Search log for GaN (rock salt): which share of Ga replaced by Co gives a lattice parameter a of 4.218 Å, with a tolerance of 0.003 Å? Each point is a PBEsol calculation in the unnamed code. Of all possible settings, only 0, 6.25, 12.5 and 25 % can be used in a run.

First run at 6.25 %: 4.203 Å. That is too low, and one run does not show which way to move, so a second run goes at 12.5 %. It gives 4.187 Å. The target should fall at about 0.4 %, going by a straight line through the last two runs. 0 % is the nearest available choice and gives 4.219 Å. That is within tolerance, so the search stops here.